# Finding the thickness of a hydrogen-capped film with (001) faces that gives Ge (P4_32_12) a chosen ionisation energy

The goal here is to find the thickness of a hydrogen-capped film with (001) faces at which Ge (P4_32_12) has an ionisation energy of 5.376 eV, within 0.010 eV. We answer this with HSE06, using VASP 6.6.1. For the structure relaxation, PBE was used, which is not the method behind the values shown here. Keep in mind that the settings are fixed in advance. Only 5.4, 7.2, 9 and 10.7 Å can be used.

At 9 Å, the first run gives a value of 5.441 eV. We are above the target, but one run cannot tell us the direction. A second run at 7.2 Å gives 5.515 eV.

This took us further from the target. A run on the other side, at 10.7 Å, yields 5.383 eV. With this result close enough to 5.376 eV, the search ends after three runs.

All runs described so far are summarised below, in the order in which they were performed.

| thickness (Å) | ionisation energy (eV) |
|---|---|
| 9 | 5.441 |
| 7.2 | 5.515 |
| 10.7 | 5.383 |